At which share of S replaced by Se does the lattice parameter c of BiSCl (Pnma) reach 11.59 Å, within 0.04 Å? We answer this with calculations using r2SCAN+D4 in VASP. The available settings are 0, 25, 50, 75 and 100 %, and runs can only be done at these values.

At 0 %, the first calculation gives 10.01 Å.

Here is what we know so far: the first run used the end of the range, and its value is too low. The remaining settings all lie on one side of it. Trying 25 % next, we get 10.42 Å.

A linear estimate based on the last two runs points to about 96 %. At 100 %, the nearest available setting, the result is 11.70 Å.

The target lies between the results at 25 % and 100 %, so the next run is at 75 %, which lies between them. It gives 11.52 Å.

The settings 75 % and 100 % are neighbours, and the target of 11.59 Å lies between their results, but neither result is within the tolerance. The closest is 75 %, with 11.52 Å. A straight line between the two results reaches the target at about 85 %.